Screening crystals that contain titanium for a target formation energy

Among 14 crystals that contain titanium, which one has a formation energy of −2.70 eV/atom? The tolerance is 0.10 eV/atom. Candidates are calculated one after another with r2SCAN in VASP.

The mean nearest-neighbour distance of each candidate is known from earlier calculations. The values are listed below.

```json
[
  {"candidate": "Ti3Mo2N5", "structure": "I4/mmm", "mean nearest-neighbour distance (Å)": 2.1247},
  {"candidate": "HfTi2Pb3O9", "structure": "P-3m1", "mean nearest-neighbour distance (Å)": 2.1027},
  {"candidate": "BaTi2SnO6", "structure": "Amm2", "mean nearest-neighbour distance (Å)": 1.9897},
  {"candidate": "Ti2NbWO8", "structure": "C222", "mean nearest-neighbour distance (Å)": 1.9673},
  {"candidate": "Hf3Ti5Si8", "structure": "Pmm2", "mean nearest-neighbour distance (Å)": 2.6075},
  {"candidate": "TiAl2CoNi2", "structure": "Amm2", "mean nearest-neighbour distance (Å)": 2.4188},
  {"candidate": "TiNbN2", "structure": "P4/mmm", "mean nearest-neighbour distance (Å)": 2.1620},
  {"candidate": "TiP2S6", "structure": "Fdd2", "mean nearest-neighbour distance (Å)": 2.0621},
  {"candidate": "BaTiO3", "structure": "P6_3/mmc", "mean nearest-neighbour distance (Å)": 2.1543},
  {"candidate": "LiTiAlPd", "structure": "F-43m", "mean nearest-neighbour distance (Å)": 2.6521},
  {"candidate": "Ti2Ag", "structure": "I4/mmm", "mean nearest-neighbour distance (Å)": 2.8313},
  {"candidate": "BaNaTiBiO6", "structure": "F-43m", "mean nearest-neighbour distance (Å)": 2.1567},
  {"candidate": "TiAlCoPt", "structure": "Pmmm", "mean nearest-neighbour distance (Å)": 2.6117},
  {"candidate": "Ba2ZrTiO6", "structure": "P4mm", "mean nearest-neighbour distance (Å)": 2.1518}
]
```

For crystals that contain titanium, earlier results link the mean nearest-neighbour distance and the formation energy. Where the mean nearest-neighbour distance is larger, the formation energy is mostly higher. This guides the selection. The search begins with TiNbN2, which gives a formation energy of −1.56 eV/atom. This is too high. A crystal with a smaller mean nearest-neighbour distance is next: Ti2NbWO8, with 1.9673 Å. It gives −2.79 eV/atom. This crystal meets the requirement. The search ends after two runs.